## Selection of a crystal by density from crystals of space group Cmmm

Target: a density of 6.034 g/cm³, within 0.100 g/cm³. Candidates: 11 crystals of space group Cmmm. Method: PBE in VASP, one candidate per run. The candidates and their known mean atomic masses:

```
candidate	mean atomic mass (u)
Si3Sn	50.7
GeF5	27.9
Zn	65.4
AlGaC4N4	20.1
Zn3CdO	64.9
SmZn3I2	100.0
SnPb3Se4	132.0
Be2SbCl	43.8
BaO3	46.3
Rb3Ir2	128.2
Ga3InP4	56.0
```

Among crystals of space group Cmmm, a higher mean atomic mass has mostly gone with a higher density in earlier results. The search uses this as a guide. The first candidate is Ga3InP4. Its density comes out as 5.102 g/cm³. Too low. A crystal with a higher mean atomic mass is chosen, Zn3CdO (64.9 u), and gives 5.836 g/cm³. Linear estimate from the last two results: a mean atomic mass of about 67.3 u. The closest remaining candidate is Zn, at 65.4 u. Result: 6.025 g/cm³. The search ends with this crystal.